### Which biaxial strain in the (110) plane gives InP (zinc blende) the wanted volume per atom

Target: a volume per atom of 26.541 Å³, within 0.060 Å³, for InP (zinc blende). Setting varied: biaxial strain in the (110) plane. Method: GFN1-xTB in tblite. Calculations are available only at -2, -1, 0, +1 and +2 %.

The search starts at 0 %, which gives 26.662 Å³.

The value so far is too high. Since stretching a crystal usually gives it more volume, the next run uses -2 %, which gives 26.088 Å³.

The target sits between the runs at -2 % and 0 %. The run at -1 % in between gives 26.372 Å³.

Between -1 % and 0 % the result crosses 26.541 Å³, yet neither setting falls within tolerance. The nearer of the two is 0 %, giving 26.662 Å³. Interpolating linearly between them gives about -0.4 % for the target.

For reference, the full set of runs follows in chronological order.

| strain (%) | volume per atom (Å³) |
|---|---|
| 0 | 26.662 |
| -2 | 26.088 |
| -1 | 26.372 |